The task is to find the strain along [0001] under uniaxial stress at which Y2Sc3N5 (R-3m) has a density of 5.18 g/cm³, within 0.01 g/cm³. The runs use PBEsol in VASP 6.6.1. The set of possible settings is fixed. It consists of -3, -2, -1 and 0 %.

At 0 %, the first run gives 5.12 g/cm³.
Because stretching a crystal usually lowers its density and the current value is too low, the next setting to try is -1 %. This yields 5.15 g/cm³.
The last two runs define a straight line. It hits the target near -2.0 %. The run at -2 %, the nearest setting, gives 5.18 g/cm³.
The tolerance is met. The search stops here.